**Screening crystals of three elements for a target refractive index**

The goal was to identify which of 9 crystals of three elements has a refractive index of 2.579 to within 0.030. For this purpose, the refractive index was calculated with r2SCAN+D3(BJ)-ATM in the unnamed plane-wave code, one candidate after another. Values of the band gap for all candidates are available from earlier calculations and are listed below.

```
candidate  structure  band gap (eV)
Sc3InN4         Pmm2           1.77
Ga2SbP         I-42d           1.27
Ti2N2O        I4/mmm           0.99
ZrTiO4         I-4m2           2.62
HfTiO4        I4_1md           2.79
LaAgO2      P6_3/mmc           3.33
YCuO2       P6_3/mmc           2.97
LaCuO2      P6_3/mmc           2.75
HfSnO4         F-43m           4.46
```

Since earlier results for crystals of three elements show that a lower refractive index is mostly found where the band gap is larger, the search was directed accordingly.

For the first candidate, ZrTiO4, we obtain a refractive index of 2.253. This is below the target, so we turned to a crystal with a smaller band gap, namely Sc3InN4 (1.77 eV), which gives 2.589. The crystal thus meets the target of 2.579 within the tolerance and is the one the search was aimed at.